Choice of thickness of a film with (001) faces for a target mean nearest-neighbour distance in CaSi (Cmcm)

Task: find the thickness of a film with (001) faces that brings the mean nearest-neighbour distance of CaSi (Cmcm) to 2.6539 Å (tolerance 0.0040 Å). Method: PBEsol, program: GPAW. The calculations are restricted to the settings 3.9, 5.8, 7.7 and 9.7 Å.

Starting at 7.7 Å gives 2.7285 Å. Too high. To find the direction, a second run follows at 9.7 Å, with the result 2.7295 Å.

Since the last step increased the distance to the target, 5.8 Å is tried next. The result is 2.7262 Å. The value moved toward the target but did not reach it. Going further, to 3.9 Å, gives 2.6555 Å. The tolerance is met, so no further run is needed.